### The basal-plane phonon-limited resistivity at 300 K of crystals of space group P6/mmm and the search for a prescribed value

The aim is to identify, among 10 crystals of space group P6/mmm, one with a basal-plane phonon-limited resistivity at 300 K of 31 μΩ cm within 1 μΩ cm. The candidates are calculated one after the other with PBEsol in the unnamed plane-wave code. Earlier calculations provide the Drude plasma energy for every candidate. These values are collected in the following table.

| candidate | Drude plasma energy (eV) |
|---|---|
| ScB2 | 5.680 |
| TaCu2 | 4.863 |
| LaCu2 | 5.243 |
| Ti | 3.296 |
| Hf | 4.051 |
| SrGa2Ag3 | 5.282 |
| AlB2 | 9.040 |
| MgB2 | 7.125 |
| In2Ni3Sn | 5.007 |
| InNi3Sn2 | 4.439 |

The choice is guided by a trend seen in earlier results for crystals of space group P6/mmm: among them, a higher Drude plasma energy mostly goes with a lower basal-plane phonon-limited resistivity at 300 K.

The calculation is first performed for MgB2, yielding a basal-plane phonon-limited resistivity at 300 K of 6 μΩ cm. To raise the result, a crystal with a lower Drude plasma energy is required, and TaCu2, with 4.863 eV, is selected. It gives 39 μΩ cm. A linear estimate from the last two results puts the target at a Drude plasma energy of about 5.411 eV. The closest remaining candidate is SrGa2Ag3 (5.282 eV), for which 31 μΩ cm is obtained. This crystal meets the target of 31 μΩ cm within the tolerance and is thus the one that was sought. The search required three runs.